### Finding a crystal of the desired effective electron mass among crystals that contain barium

Among 8 crystals that contain barium, one was sought whose effective electron mass came to 0.812 mₑ, to within 0.010 mₑ. The candidates were calculated one by one with PBEsol, using VASP 6.6.1.

The table below lists the minimum direct gap of the candidates, taken from earlier calculations.

```
candidate            minimum direct gap (eV)
BaLi2MgP2O8 (P-3m1)                      5.0
Ba2H3NO6 (P-62m)                         2.6
BaTi2PbO6 (Pm)                           2.0
BaCaO2 (P-6m2)                           2.8
Ba2SrZr3O9 (Cmmm)                        3.4
BaLiTiNbO6 (F-43m)                       1.7
Ba2Bi2Se3O2 (C2/m)                       1.3
BaSrPI (R3m)                             1.3
```

Previous results had indicated that, among crystals that contain barium, a larger minimum direct gap usually meant a larger effective electron mass, and candidates were chosen with this in view.

The search began with Ba2Bi2Se3O2, which gave 0.331 mₑ. The result fell short of the target, and a candidate with a larger minimum direct gap was chosen, BaTi2PbO6 at 2.0 eV. This gave 0.813 mₑ. This result met the target of 0.812 mₑ within the tolerance, so the crystal sought had been identified after two runs.